The density of HfSnSe2S2 (P3m1) is to reach 6.343 g/cm³, within 0.020 g/cm³, by choice of the share of Se replaced by Te. Runs use PBE+D3(BJ) in the unnamed code. No settings other than 0, 16.7, 66.7, 83.3 and 100 % are available for runs.

A first run at 83.3 % yields 6.435 g/cm³. The result lies above the target, and a single run gives no direction. The run at 16.7 % gives 6.129 g/cm³. A straight line through the last two runs reaches the target at about 63 %. The nearest available setting, 66.7 %, gives 6.339 g/cm³. This is within the tolerance. The search is complete after three runs.